This section determines which pressure brings the lattice parameter c of CaMg2As2 (P-3m1) to 7.150 Å within 0.009 Å, using LAK in VASP 6.6.1. Calculations are available only at 0, 1, 2, 3 and 4 GPa.

The first run, at 3 GPa, gives 7.009 Å. So far the value is too low. It is known that pressure usually shortens the lattice parameters. The next run accordingly used 2 GPa and obtained 7.054 Å. A straight line through the last two runs reaches the target at about −0.1 GPa. The nearest available setting is 0 GPa, which gives 7.153 Å. The value falls within the tolerance, which ends the search after three runs.

The table below lists all runs described above in the order in which they were carried out.

| pressure (GPa) | c (Å) |
|---|---|
| 3 | 7.009 |
| 2 | 7.054 |
| 0 | 7.153 |